**Finding the share of Rh replaced by Ru at which ScRh (CsCl type) reaches a target density**

For ScRh (CsCl type), we searched for the share of Rh replaced by Ru yielding a density of 7.80 g/cm³ within 0.01 g/cm³, with each run calculated at the LDA level in GPAW 26.7.0. Runs can be carried out only at 0, 33.3, 66.7 and 100 %, with no intermediate settings.

A first calculation at 33.3 % gives a value of 7.85 g/cm³. This is too high, and since a single run does not show which direction to take, a second run was made at 66.7 %, giving 7.88 g/cm³. The last step went in the wrong direction, so the next run was made on the other side, at 0 %, giving 7.80 g/cm³. The result lies close enough to 7.80 g/cm³ to fall within the tolerance, and no further runs are needed.